Using the unnamed code and PBEsol, a series of runs was performed on BaSrTi2O6 (P4/mmm) to locate the strain along [001] under uniaxial stress at which its transverse strain equals 0.25 % within 0.02 %. The setting may take the values -1, -0.5, +0.5 and +1 % and no others.

A first calculation at +1 % gives a value of −0.24 %. So far the value is too low. It is known that a crystal that is stretched in one direction usually shrinks across it. The search therefore continues with −0.5 %, and the result is 0.12 %. From a linear estimate based on the last two runs, about −1.04 % is expected to give the target. The calculation is therefore run at −1 % and returns 0.25 %. The result is within the tolerance, so no further runs are needed. The search required three runs in total.